### TaNbC2 (R-3m): finding the right biaxial strain in the (0001) plane for a target Fermi velocity

At which biaxial strain in the (0001) plane does the Fermi velocity of TaNbC2 (R-3m) come to 7.142 ×10⁵ m/s, give or take 0.010 ×10⁵ m/s? We answer this with PBE runs in ABINIT. The available settings are limited to 0, +1.2, +2.4 and +3.6 %, and the answer must be sought among these.

The first run, at 0 %, gives 7.319 ×10⁵ m/s. Since the first run already used an extreme setting and its value was too high, the search can only move one way. +2.4 % is next and gives 7.047 ×10⁵ m/s. Drawing a straight line through the last two points puts the target near +1.6 %. So next is +1.2 %: 7.136 ×10⁵ m/s. Close enough to 7.142 ×10⁵ m/s, so we're done.